A worked example: screening crystals of four elements by mean nearest-neighbour distance

Which of these 12 crystals of four elements has a mean nearest-neighbour distance of 2.5651 Å, to within 0.0400 Å? To find out, we calculate the mean nearest-neighbour distance for one candidate at a time, using PBE in VASP. For each candidate, the mean atomic mass is already available. The table below lists it.

\begin{tabular}{lr}
\hline
candidate & mean atomic mass (u) \\
\hline
LuAlGa2O6 (Cm) & 43.7 \\
V4Ni4Si3Pb (P-43m) & 60.8 \\
NiPtIr2Si4 (Pm) & 93.8 \\
ZrSiGeS6 (P2) & 42.7 \\
Si4GeSnO12 (C2) & 27.5 \\
BaZr2PbO6 (Cmcm) & 62.3 \\
Li3Ta2NbO9 (P-3m1) & 41.3 \\
CdCu2SnTe4 (I-42m) & 108.6 \\
Mg2ZnHgTe4 (I-4) & 103.1 \\
Cs6IBrO2 (P4/mmm) & 103.6 \\
Al6As3PN2 (P31m) & 37.1 \\
Cs2INO8 (I-4m2) & 44.6 \\
\hline
\end{tabular}

Earlier results for crystals of four elements show that those with a higher mean atomic mass mostly have a larger mean nearest-neighbour distance as well. We can use this to guide our choice among the candidates.

To begin, we calculate Al6As3PN2 and obtain a mean nearest-neighbour distance of 2.1386 Å.

Too low. So the next pick has a higher mean atomic mass. BaZr2PbO6, with 62.3 u, gives 2.2311 Å.

Since the value is too low, a crystal with a higher mean atomic mass is chosen next. This is NiPtIr2Si4, with 93.8 u, and it gives 2.3966 Å.

Too low, so next comes Cs6IBrO2 with a higher mean atomic mass of 103.6 u, giving 3.2025 Å.

A straight line through the last two results puts the target at a mean atomic mass of about 95.8 u. Of the candidates left, Mg2ZnHgTe4 comes nearest, with 103.1 u, and it gives 2.7445 Å.

The search has now run its course without finding the crystal it was looking for. Based on the results and the rule we followed, the mean atomic mass of that crystal should lie between 93.8 u and 103.1 u. The remaining candidates all lie outside this range. For reference, the closest result was that of NiPtIr2Si4, at 2.3966 Å.